This search covers 9 crystals of two elements. The target is a Fermi velocity of 3.125 ×10⁵ m/s, within 0.100 ×10⁵ m/s, calculated with optB88-vdW in SIESTA 5.4.2 for one candidate at a time. The crystal structures had been relaxed beforehand with a different method, PBE+D3(BJ).

For all candidates the mean atomic mass is known in advance, as listed here.

| candidate | mean atomic mass (u) |
|---|---|
| MoN (zinc blende) | 55.0 |
| TiSe2 (CdI2 type) | 68.6 |
| FeTe (P4/nmm) | 91.7 |
| MoN (WC type) | 55.0 |
| TaS2 (R-3m) | 81.7 |
| TaS2 (CdI2 type) | 81.7 |
| TaTe2 (R3m) | 145.4 |
| MoN (I4/mmm) | 55.0 |
| TaS2 (R3m) | 81.7 |

Among crystals of two elements, a higher mean atomic mass has in earlier results mostly gone with a lower Fermi velocity. The search makes use of this.

The first candidate is TiSe2, whose Fermi velocity comes out as 4.009 ×10⁵ m/s.

Since the result is too high, FeTe is chosen next for its higher mean atomic mass of 91.7 u. The result is 3.161 ×10⁵ m/s.

This crystal fulfils the requirement. No further candidates are examined.